**Choosing from crystals of space group R3 by elastic constant C11**

The target is an elastic constant C11 of 394.42 GPa, within 10.00 GPa, among 11 crystals of space group R3. Each candidate's elastic constant C11 is calculated in turn with PBEsol in the unnamed plane-wave code.

Below is the volume per atom of each candidate, taken from earlier calculations.

| candidate | volume per atom (Å³) |
|---|---|
| Hg6Se5S | 28.239 |
| Cd6Se5S | 27.522 |
| Ir4SiGe3 | 14.086 |
| Si13C | 18.229 |
| Mg2SiGeO6 | 9.306 |
| Li7BiO6 | 9.818 |
| LaScFeBiO6 | 12.755 |
| Sr2CaGa3Si3H3 | 17.540 |
| GeSb2O6 | 13.482 |
| Zn6Se5S | 21.811 |
| AlGaIn2Se6 | 23.082 |

Earlier results for crystals of space group R3 show that those with a larger volume per atom mostly have a lower elastic constant C11. I used this to choose the candidates. For Sr2CaGa3Si3H3, the first candidate, the result is 156.89 GPa. The value is too low, so a smaller volume per atom is needed. Mg2SiGeO6, at 9.306 Å³, gives 392.14 GPa. This crystal is the one being sought, so the search ends after two runs.